Calculations with r2SCAN+rVV10 in the unnamed code were made, one candidate at a time, to find which of 10 crystals of two elements reached a density of 2.3 g/cm³, within 0.1 g/cm³. The following table lists the known mean atomic mass of each candidate.

| candidate | structure | mean atomic mass (u) |
|---|---|---|
| SnS2 | P6_3mc | 61 |
| Te2C | Cmce | 89 |
| InPd5 | P-62m | 108 |
| Sn3Te4 | R-3m | 124 |
| BN | P6_3/mmc | 12 |
| PtS2 | P6_3mc | 86 |
| SrF2 | fluorite | 42 |
| SnO2 | P4_2/nmc | 50 |
| MnGa4 | Im-3m | 67 |
| NbF4 | I4/mmm | 34 |

The choice was guided by earlier results for crystals of two elements, in which a higher mean atomic mass mostly went with a higher density.

First, SrF2 was calculated, with a result of 4.4 g/cm³. The result was too high. A candidate with a lower mean atomic mass was therefore chosen, BN at 12 u, and it gave 2.3 g/cm³. The search therefore ended with this crystal, which came within the tolerance of the target.